# Finding the share of O replaced by Si that gives Ta2O5 (Pmmn) the gap between filled and empty levels we want

We want to find the share of O replaced by Si at which Ta2O5 (Pmmn) has a gap between filled and empty levels of -0.04 eV, give or take 0.10 eV. To get there, we run PBEsol in the unnamed plane-wave code. We can only run it at 0, 2.5, 5 and 10 %, so those are the settings to pick from.

The first run, at 2.5 %, gives 0.28 eV. That's too high, and from one run we can't tell which way to go, so we try 5 %. It gives 0.25 eV. We're getting closer, but we need to go further. At 10 % we get 0.00 eV. That's within the tolerance of the target, so we can stop here.

For reference, this is the full list of runs, kept in the order we ran them.

| share replaced (%) | gap between filled and empty levels (eV) |
|---|---|
| 2.5 | 0.28 |
| 5 | 0.25 |
| 10 | 0.00 |